Our question: at what strain along [111] under uniaxial stress does the band gap of Li2O (antifluorite) reach 6.60 eV, within 0.01 eV? We answer it with HSE06@PBE calculations in GPAW. A note on structures. These were relaxed with PBEsol before the calculations here. Runs are possible at 0, +1.5, +3 and +4.5 %, and at no other setting.

We start at +1.5 %. The result is 6.63 eV. The value is above the target. With a single point we cannot yet see the direction. We try +4.5 %. The result is 6.57 eV. Draw a straight line through the last two runs. It reaches the target at about +3.0 %. The nearest available setting is +3 %. It gives 6.60 eV. This is close enough to the target of 6.60 eV. We stop here.

Below, each run appears once, in the order in which it was made.

| strain (%) | band gap (eV) |
|---|---|
| 1.5 | 6.63 |
| 4.5 | 6.57 |
| 3 | 6.60 |